**Thickness of a film with (100) faces as a route to a target mean nearest-neighbour distance in ZrSi (Pnma)**

This search looks for the thickness of a film with (100) faces at which the mean nearest-neighbour distance of ZrSi (Pnma) equals 2.558 Å, to within 0.001 Å. All runs are done with PBEsol in the unnamed plane-wave code. The search is limited to the settings 3.5, 6.9, 10.4 and 13.9 Å, since runs are possible there and nowhere else.

Starting at 6.9 Å, the calculation gives 2.547 Å. This is below the target, and one run cannot tell which way to move. A second run at 3.5 Å gives 2.546 Å. This went the wrong way. The search turns to the other side, at 10.4 Å, which gives 2.559 Å. This is within the tolerance. The search is complete.